Goal: find, among 11 films with (110) faces, one with a net spin moment per atom of 1.04 μB (±0.07 μB). Each candidate is calculated in turn with LDA in Quantum ESPRESSO. Each candidate's mean nearest-neighbour distance, from earlier calculations:

```
candidate      crystal structure                    film  mean nearest-neighbour distance (Å)
MnGa(110)                 P4/mmm                   5.6 Å                                 2.53
Mg3Ni2O5(110)                  –  8 Å, Ni at the surface                                 1.85
MnCo2Si(110)             Heusler                   3.9 Å                                 2.32
ZnNi2O3(110)                   –  9 Å, Zn at the surface                                 2.00
MnCrGe2(110)             Heusler                   6.2 Å                                 2.48
Fe2CoCu(110)                Pmmm                   6.0 Å                                 2.39
MnFe2Ni(110)              P4/mmm                   3.4 Å                                 2.39
MnS(110)               rock salt                   8.5 Å                                 2.34
MnFe2Si(110)             Heusler                   5.8 Å                                 2.32
TiMnCo2(110)             Heusler                   8.0 Å                                 2.38
VAlFeCo(110)               F-43m                   5.9 Å                                 2.35
```

Earlier results for films with (110) faces show that a larger mean nearest-neighbour distance mostly goes with a larger net spin moment per atom, which guides the choice here. First up: MnS(110), giving 1.84 μB. Above the target. A smaller mean nearest-neighbour distance is tried with ZnNi2O3(110) (2.00 Å), which gives 0.00 μB. Fell short. Next, MnCo2Si(110), whose mean nearest-neighbour distance is larger at 2.32 Å, gives 1.07 μB. It matches 1.04 μB, which ends the search after three runs.